# Search among crystals of four elements for a set effective hole mass

The aim is to find which of 8 crystals of four elements has an effective hole mass of 1.8 mₑ, to within 0.1 mₑ. The effective hole mass is calculated for one candidate at a time with SCAN in VASP 6.6.1. Structural relaxation was carried out separately, with PBE, before these values were calculated.

Earlier calculations give the following minimum direct gap for the candidates:

| candidate | minimum direct gap (eV) |
|---|---|
| Li2AlAgN2 (Pmn2_1) | 0.704 |
| Au2AsPO8 (C2) | 2.215 |
| LaYAl2O6 (P-3m1) | 4.182 |
| CdPbTeS (R3m) | 1.135 |
| GeSn2Te2Se (P3m1) | 0.415 |
| HfSi2GeO8 (P2/m) | 2.410 |
| ZnPb4Te3S2 (Cm) | 1.427 |
| Y2Sc3GaN6 (Cm) | 1.238 |

Candidates are picked using a trend seen in earlier results for crystals of four elements, where a larger minimum direct gap mostly goes with a larger effective hole mass.

1. The first candidate is Y2Sc3GaN6, with an effective hole mass of 0.5 mₑ.
2. Too low, so HfSi2GeO8 is chosen next for its larger minimum direct gap of 2.410 eV. Its result is 1.6 mₑ.
3. The result falls short of the target, so a crystal with a larger minimum direct gap is needed. LaYAl2O6, with 4.182 eV, gives 1.8 mₑ.

With this result the crystal sought has been found, and the search ends.